### A screen of sheets that contain antimony for a chosen ionisation energy

Here the aim was an ionisation energy of 6.627 eV, within 0.070 eV, among 9 sheets that contain antimony. Each candidate was calculated in turn at the PBE+D3 level in CP2K. Earlier calculations provide the band gap for every candidate, as given below.

| candidate | form | band gap (eV) |
|---|---|---|
| Sb2Te3 | 3 layers | 0.214 |
| Sb2Se3 | 2 layers | 0.314 |
| BiSbTe2Se | parallel, Te over Te | 0.585 |
| BiSbTe3 | 2 layers | 0.402 |
| Sb2S3 | 3 layers | 0.451 |
| InBi2SbS6 | single layer | 1.361 |
| BiSbS3 | single layer | 0.741 |
| Sb4Se5S | single layer | 0.988 |
| BiSbSe3 | single layer | 0.657 |

For sheets that contain antimony, earlier results indicate that the ionisation energy is mostly higher where the band gap is larger. This served as a guide in the search.

Starting with BiSbSe3, we obtain an ionisation energy of 5.646 eV.

Next, Sb4Se5S was chosen for its larger band gap of 0.988 eV, since the previous value was too low. It yields 5.873 eV.

With the value below the target, we turned to InBi2SbS6, whose band gap is larger at 1.361 eV, giving 6.613 eV.

No other candidates were needed, because this crystal meets the target of 6.627 eV within the tolerance.